**A target lattice parameter b among crystals of space group Pm that contain sulfur**

For 15 crystals of space group Pm that contain sulfur, the question is which one has a lattice parameter b of 3.48 Å, give or take 0.04 Å. The lattice parameter b of each candidate is calculated in turn with LDA in CP2K.

The mean atomic mass is already known for every candidate and is listed below.

| candidate | mean atomic mass (u) |
|---|---|
| ScNi6C2S2 | 44.11 |
| Cd4Te2SeS | 101.98 |
| Cd4TeSe2S | 95.91 |
| Zn4TeSeS2 | 66.53 |
| GeSnSe2S2 | 68.90 |
| FeCoSb2PS | 70.22 |
| Mo4Te2SeS5 | 73.19 |
| TiMoTeSe2S | 76.90 |
| Zn2CdHgSeS3 | 77.36 |
| Bi2Sb6Te6Se5S | 117.05 |
| ZrSnSe2S2 | 72.00 |
| Hg4Te2SeS | 146.07 |
| Ga4TeSeS2 | 68.70 |
| InBi2SbTe4S2 | 122.91 |
| BiSbTe2S | 123.60 |

Within crystals of space group Pm that contain sulfur, earlier results point to a larger lattice parameter b for those with a higher mean atomic mass, in most cases. This serves as a guide in the search.

Starting with Cd4TeSe2S, the calculation gives 4.30 Å. The result exceeds the target. Moving to a lower mean atomic mass, the next candidate is Zn4TeSeS2 (66.53 u), which gives 3.93 Å. With the result too high, ScNi6C2S2 follows, having a lower mean atomic mass of 44.11 u. It gives 3.49 Å. This crystal is the one that was looked for, found after three runs.